The density of Si3GeO8 (Cmmm) depends on the biaxial strain in the (001) plane, and the task is to find the setting at which it equals 4.82 g/cm³ within 0.01 g/cm³. All calculations use LDA in SIESTA 5.4.2. Runs can be carried out only at -1.6, -0.8, 0, +0.8 and +1.6 %, so the answer has to be found among these settings.

At 0 %, the first run gives a value of 4.87 g/cm³. So far the value is too high. Since stretching a crystal usually lowers its density, the next setting should lie on the side that corrects this, and +0.8 % was chosen. It gave 4.82 g/cm³. This result lies close enough to the target, so no further runs are needed.